Which of 13 films that contain germanium has an electron affinity of 6.331 eV, within 0.100 eV? The electron affinity is calculated with PBE in GPAW 26.7.0, one candidate at a time.

For each candidate, the mean nearest-neighbour distance was obtained in earlier calculations. The values are collected here.

\begin{tabular}{lrrr}
\hline
candidate & crystal structure & film & mean nearest-neighbour distance (Å) \\
\hline
SrCaGe(001) & Pnma & 9.2 Å & 3.0630 \\
GePbSe2(110) & P4/mmm & 11.9 Å & 2.7091 \\
Ge4Se5S3(100) & C2 & 10.2 Å & 2.3150 \\
CaAl2Ge2(11-20) & P-3m1 & 8.4 Å & 2.6314 \\
GeO2(100) & rutile & 8.9 Å & 1.8769 \\
GeSnO4(010) & Cmmm & 10.0 Å & 1.9567 \\
HfGeO4(100) & Cmmm & 6.6 Å & 1.9054 \\
Ge5Te3SeS(010) & Cm & 4.1 Å & 2.6313 \\
GeTe(11-20) & R3m & 8.5 Å & 2.8078 \\
Ti3Pt3SiGe2(11-20) & P3m1 & 8.4 Å & 2.5096 \\
Ge4SnC(11-20) & P3m1 & 3.9 Å & 2.2455 \\
SiGe2Pb(100) & Pmn2\_1 & 8.4 Å & 2.5155 \\
Ge5Te4S(010) & Cm & 4.2 Å & 2.6911 \\
\hline
\end{tabular}

Earlier results for films that contain germanium show that those with a larger mean nearest-neighbour distance mostly have a smaller electron affinity, and this guides the choice.

As a first candidate, Ge4SnC(11-20) gives 4.223 eV. That is too low, so the next candidate should have a smaller mean nearest-neighbour distance: GeO2(100), with 1.8769 Å. It gives 6.455 eV. Next, a linear estimate from the last two results gives a mean nearest-neighbour distance of about 1.8974 Å, so HfGeO4(100) (1.9054 Å) is calculated. It gives 6.503 eV. Moving to HfGeO4(100) took the value away from the target. Since mean nearest-neighbour distance does not tell the whole story, the search continues. Since the result is too high, we pick a crystal with a larger mean nearest-neighbour distance, namely GeSnO4(010) (1.9567 Å), and get 6.348 eV. GeSnO4(010) meets the target of 6.331 eV with 6.348 eV, after four runs.